## Finding a suitable band gap among crystals of space group Pmm2 that contain phosphorus

Here the question is which of 9 crystals of space group Pmm2 that contain phosphorus reaches a band gap of 0.54 eV, within 0.03 eV. The candidates are calculated with WC in SIESTA, one at a time. We begin with what is already known. Earlier calculations provide the formation energy for every candidate, and these values are collected here.

```
candidate   formation energy (eV/atom)
GaIn3P4                         -0.234
Al2In2AsP3                      -0.373
InSbAsP                          0.000
In2B2AsP3                        0.066
Ga2In2AsP3                      -0.263
GaIn3As3P                       -0.214
Ga3As2P                         -0.342
TaNb3P4                         -1.076
GaInAsP                         -0.258
```

Since earlier results for crystals of space group Pmm2 that contain phosphorus show that a higher formation energy mostly goes with a smaller band gap, we can use the formation energy to guide the choice. We begin with GaIn3As3P. Its band gap comes out as 0.00 eV. Below the target: a lower formation energy is needed, and Al2In2AsP3, at -0.373 eV/atom, gives 1.25 eV. A linear estimate from the two most recent results suggests a formation energy of roughly -0.283 eV/atom. The closest candidate left is Ga2In2AsP3, at -0.263 eV/atom, which yields 0.55 eV. With this result the search ends: this crystal is the one that was looked for.